For Ba2ZrTiO6 (P4/mmm), the question is which biaxial strain in the (110) plane yields a density of 5.878 g/cm³, within 0.020 g/cm³. The answer is sought through PBE calculations performed with VASP. Results can be obtained at -3, -1.5, 0, +1.5 and +3 %. Intermediate or additional settings are not available.

The first run, at 0 %, gives 5.986 g/cm³.

At this stage the result is too high. It is known that stretching a crystal usually lowers its density. The search therefore moves to +1.5 %, where the value is 5.864 g/cm³.

The target is thereby reached within the tolerance, which ends the search after a total of two runs.